We used VASP with HSE06 to work out which biaxial strain in the (010) plane gave Ba2LaRuO6 (P-1) a volume per atom of 15.47 Å³, allowing 0.01 Å³ either way. Only the settings -2.4, -1.6, -0.8 and 0 % are admissible for the calculations.

To begin with we ran at 0 %, and the result was 15.51 Å³. Since stretching a crystal usually gives it more volume, and our value was too high, we went to -1.6 % next. It came out at 15.36 Å³.

Going by a straight line through the two latest results, the target sat at roughly -0.43 %. The closest setting on offer was -0.8 %, which came out at 15.46 Å³. This result was close enough to the target of 15.47 Å³, and the search ended after three runs.